We want the biaxial strain in the (001) plane that brings the volume per atom of Cu2ZnSnS4 (I-4) to 19.92 Å³, allowing 0.02 Å³ either way. Calculations with PBE+D3(BJ) in SIESTA settle this. The workflow supports runs at -1, 0, +1 and +2 % and at no other settings.

Our first run is at 0 % and gives 19.81 Å³.

With the value too low at this point, the physics helps: stretching a crystal usually gives it more volume. Following that, the next setting is +1 %, which gave 19.93 Å³.

This is close enough to the target of 19.92 Å³, and the search ends after two runs.